Our aim is a crystal with a volume per atom of 13.409 Å³, within 0.100 Å³, among 11 crystals that contain strontium. We calculate candidates one after the other with MACE-MPA-0+D3(BJ) in MACE.

We already know the mean atomic mass of all candidates, as the following table shows.

```
candidate             mean atomic mass (u)
Sr2ZrHfO6 (P4/mbm)                    54.1
SrLaNbZnO6 (F-43m)                    48.1
Sr2InSbO6 (P4/mmm)                    50.8
BaSr2ZrTi2O9 (P-3m1)                  42.9
SrLi2TaNbO7 (I4mm)                    40.6
SrCaZr2O6 (P4mm)                      40.6
Sr2HfSnO6 (P4/mmm)                    56.8
Sr3TeO2 (P-3m1)                       70.4
Sr2ZrTiO6 (Fm-3m)                     41.0
SrCaTi2O6 (Fm-3m)                     31.9
Sr2SnO4 (I4/mmm)                      51.1
```

For crystals that contain strontium, earlier results show that the volume per atom mostly rises with the mean atomic mass, with a higher mean atomic mass giving a larger volume per atom. This steers the search.

We start with SrLaNbZnO6, which gives 12.932 Å³.

The last value lies below the target, so the next candidate needs a higher mean atomic mass. We choose Sr2SnO4 (51.1 u), which gives 14.986 Å³.

The linear estimate through the last two points is a mean atomic mass of 48.8 u. The nearest candidate still open is Sr2InSbO6, with 50.8 u. The result is 13.925 Å³.

The search ends without a match. The results so far and the rule that guides the search place the wanted crystal at a mean atomic mass between 48.1 u and 50.8 u, but none of the untried candidates falls in that range. The closest result is that of SrLaNbZnO6, at 12.932 Å³.